Question: which of 10 crystals that contain gallium has a minimum optical phonon frequency of 139 cm⁻¹, within 6 cm⁻¹? We calculate the minimum optical phonon frequency one candidate at a time, using PBEsol in VASP. We already have bulk moduli for all candidates from earlier calculations. They are listed below.

\begin{tabular}{lr}
\hline
candidate & bulk modulus (GPa) \\
\hline
Ga2InAs3 (Imm2) & 63 \\
GaBN2 (P3m1) & 245 \\
GaSb2AsP2 (Imm2) & 59 \\
ScAlGa2N4 (Cmmm) & 229 \\
AlGaS3 (R-3) & 98 \\
Ti2AlGa (Cmmm) & 126 \\
Ga2InAsP2 (Imm2) & 73 \\
AlGaCu2O4 (P2/m) & 174 \\
Al5GaN6 (P31m) & 200 \\
Sc4AlGaN6 (C2/m) & 220 \\
\hline
\end{tabular}

Among crystals that contain gallium, a higher bulk modulus mostly goes with a higher minimum optical phonon frequency. This comes from earlier results. It helps us pick the next candidate. First up is Ti2AlGa, with a minimum optical phonon frequency of 126 cm⁻¹. Since the value is too low, we look for a higher bulk modulus. AlGaCu2O4 has 174 GPa. It gives 83 cm⁻¹. With AlGaCu2O4, the value moved away from the target. This shows that the bulk modulus is only a rough guide. Since the value is too low, we look for a higher bulk modulus. ScAlGa2N4 has 229 GPa. It gives 140 cm⁻¹. The result is close enough to the target. So this crystal is the one we wanted.